Calculations with PET-MAD-S 1.6 in UPET are carried out on 11 crystals that contain germanium, one at a time, to find one with a maximum zone-centre phonon frequency without LO shift of 170 cm⁻¹, within 9 cm⁻¹.

Each candidate is listed below together with its mean atomic mass, which is already known.

| candidate | mean atomic mass (u) |
|---|---|
| TiTaSi2Ge2 (F222) | 72 |
| Si5Ge6Sn (P3m1) | 58 |
| GeSb2Te3Se (Imm2) | 111 |
| ZnAu2GeTe2Se2 (P1) | 118 |
| NbPdGe (P4/nmm) | 91 |
| Ge5C7 (Cm) | 37 |
| La3Ge7 (Cmmm) | 93 |
| Nb2Ge2BiSb (P4mm) | 110 |
| MgAu2GeSe4 (I-42m) | 101 |
| Li4MgHg2Ge (R3m) | 66 |
| Si2GeSb4 (P2_1/m) | 88 |

Previous calculations on crystals that contain germanium show a tendency for the maximum zone-centre phonon frequency without LO shift to be lower when the mean atomic mass is higher. This tendency informs the choice of the next candidate. The first candidate is La3Ge7, whose maximum zone-centre phonon frequency without LO shift comes out as 189 cm⁻¹. As the result is too high, a candidate with a higher mean atomic mass is taken next. For MgAu2GeSe4 (101 u), the calculation gives 276 cm⁻¹. The calculation for MgAu2GeSe4 moves the result away from the target. Since this contradicts the rule of thumb, the mean atomic mass cannot be the only relevant factor. The search proceeds with the remaining candidates. Since the result exceeds the target, the next candidate should have a higher mean atomic mass. GeSb2Te3Se, at 111 u, is selected and yields 176 cm⁻¹. The value agrees with the target of 170 cm⁻¹ within the tolerance, so this crystal is the one being looked for.